At what thickness of a film with (001) faces does the band gap of SiO2 (P4_12_12) come to 3.41 eV, within 0.02 eV? This is answered by calculations with PBEsol, carried out in GPAW 26.7.0. Within this data set, results can only be looked up at 5.3, 10.6, 15.8 and 21.1 Å.

The first run, at 15.8 Å, gives 3.84 eV.

This is too high. With one run it is not yet clear which way to go, so a second run is made at 5.3 Å. It gives 3.42 eV. Since this falls within the tolerance, the search is complete.